In this example, runs with PBEsol in SIESTA are made at different settings of pressure until the lattice parameter c of Al6Cu2Rh (C2/m) lies within 0.01 Å of 6.32 Å. The admissible settings are 0, 5, 10 and 15 GPa, and no values between them are computed.

A first calculation at 0 GPa gives 6.56 Å. So far the value is too high. It is known that pressure usually shortens the lattice parameters. The search therefore moves to 10 GPa, with the result 6.39 Å. A linear estimate gives about 14.1 GPa. The next run uses the nearest available setting, 15 GPa, and yields 6.32 Å. The run at 15 GPa gives 6.32 Å, close enough to 6.32 Å. The search ends here after three runs.